**The biaxial strain in the (0001) plane at which LaAl2Ge2 (P-3m1) reaches a target volume per atom**

At which biaxial strain in the (0001) plane does the volume per atom of LaAl2Ge2 (P-3m1) reach 21.76 Å³, within 0.04 Å³? This is answered by calculations with PBEsol in GPAW 26.7.0. The possible settings for a run are limited to -1.5, -0.75, 0, +0.75 and +1.5 %, so the answer has to be found among these values.

Starting at +1.5 %, the result is 22.47 Å³. The value so far is too high. Since stretching a crystal usually gives it more volume, the next run moves to 0 %, which gives 22.10 Å³. The last two runs, joined by a straight line, point to roughly -1.38 %. The closest setting that can be used is -1.5 %, and it yields 21.74 Å³. The deviation from the target is now within the tolerance. The search therefore ends after three runs.